Candidates among crystals of four elements for a required formation energy

To find which of 11 crystals of four elements has a formation energy of -1.8351 eV/atom within 0.1000 eV/atom, calculations with r2SCAN in the unnamed plane-wave code were carried out candidate by candidate.

The following table gives the mean nearest-neighbour distance of the candidates, taken from earlier calculations.

| candidate | structure | mean nearest-neighbour distance (Å) |
|---|---|---|
| SrZrAl2O6 | I-42m | 1.98 |
| Al3GaSb3P | Pm | 2.53 |
| HfTaVC3 | Imm2 | 2.19 |
| Hf2NbVO8 | I-4 | 1.95 |
| Si3Ge6SnPb2 | P31m | 2.52 |
| ZrHfCO | P4/mmm | 2.29 |
| ScAlIn2O4 | P-3m1 | 2.08 |
| MgCdPb2N4 | I-4 | 2.14 |
| SrTaNiAs2 | I-4m2 | 2.67 |
| Nb2PtIrMo4 | Pm | 2.56 |
| CaMgCdO3 | C2/m | 2.13 |

The selection was guided by earlier results for crystals of four elements, in which a larger mean nearest-neighbour distance is mostly accompanied by a higher formation energy.

1. The search was begun with Al3GaSb3P, for which -0.3097 eV/atom was obtained.
2. Too high a result led to the choice of a crystal with a smaller mean nearest-neighbour distance, namely ZrHfCO (2.29 Å), which yielded -1.8091 eV/atom.

With this, the sought crystal was found after two runs in total.